This section finds, by PET-OMAD-S calculations in UPET, the pressure at which the lattice parameter b of Ba2SiO4 (Pnma) comes within 0.007 Å of 5.626 Å. Calculations are available only at 0, 1.5, 3 and 6 GPa.

The first run, at 0 GPa, gives 5.764 Å.

It is known that pressure usually shortens the lattice parameters. As the value so far is too high, the search continued with 3 GPa. The result was 5.689 Å.

The straight line through the previous two results meets the target at roughly 5.5 GPa, so the next run is at 6 GPa, the closest setting available. It gives 5.624 Å.

This meets the target: at 6 GPa, the value is 5.624 Å. The search took three runs.